This section finds the share of Ga replaced by In at which GaS (R-3m) has a lattice parameter c of 8.00 Å, within 0.02 Å. The runs use rev-vdW-DF2 in VASP 6.6.1. The available runs are limited to 0, 25, 50, 75 and 100 %.

Starting at 50 %, the value is 8.27 Å. The value is too high. The direction is not yet known. A second run at 0 % gives 8.01 Å. With 8.01 Å at 0 %, the target of 8.00 Å is reached.